**Tuning the density of Si5SnC6 (Cm) by biaxial strain in the (001) plane**

This exercise finds the biaxial strain in the (001) plane giving Si5SnC6 (Cm) a density of 4.102 g/cm³, within 0.010 g/cm³. All runs are GFN1-xTB calculations in tblite 0.8.0. Only the settings -3, -2, -1 and 0 % are available for runs.

A first run at 0 % returns 3.976 g/cm³. So far the result is too low. We know that stretching a crystal usually lowers its density. This points to -1 % as the next setting, which gives 4.039 g/cm³. A straight line through the last two runs reaches the target at about -2.0 %. The nearest available setting is -2 %, which gives 4.102 g/cm³. The run at -2 % gives 4.102 g/cm³ and meets the target. In total the search needed three runs.